# Selecting from crystals of space group Pmm2 by their maximum zone-centre phonon frequencies without LO shift

This section searches 12 crystals of space group Pmm2 for one with a maximum zone-centre phonon frequency without LO shift of 838 cm⁻¹, to within 20 cm⁻¹. Candidates are calculated one at a time with PET-MAD-S 1.6 in UPET. For each candidate, the mean nearest-neighbour distance is already known from earlier calculations. These values are listed below.

| candidate | mean nearest-neighbour distance (Å) |
|---|---|
| GaIn3As2N2 | 2.263 |
| HfNb2WN4 | 2.183 |
| ZrTi3V2N6 | 2.094 |
| Ta3Si5Ge8 | 2.431 |
| ZrSi3Ge2C2 | 2.056 |
| LaPt2GePb | 2.727 |
| Al4As3P | 2.421 |
| GaAg6Sn | 2.886 |
| SiSn | 2.559 |
| TaNb2VN4 | 2.179 |
| Nb3Al2W3 | 2.601 |
| Zr3Nb3Ga2 | 2.713 |

Earlier results suggest a useful rule for crystals of space group Pmm2: where the mean nearest-neighbour distance is larger, the maximum zone-centre phonon frequency without LO shift is mostly lower. The search followed this rule in choosing candidates. As a starting point, GaIn3As2N2 is calculated, giving a maximum zone-centre phonon frequency without LO shift of 485 cm⁻¹. This is too low, so a crystal with a smaller mean nearest-neighbour distance is tried next: ZrSi3Ge2C2, whose mean nearest-neighbour distance is 2.056 Å. It gives 832 cm⁻¹. Since this lies within the tolerance, the crystal in question is the one sought, and the search stops after two runs.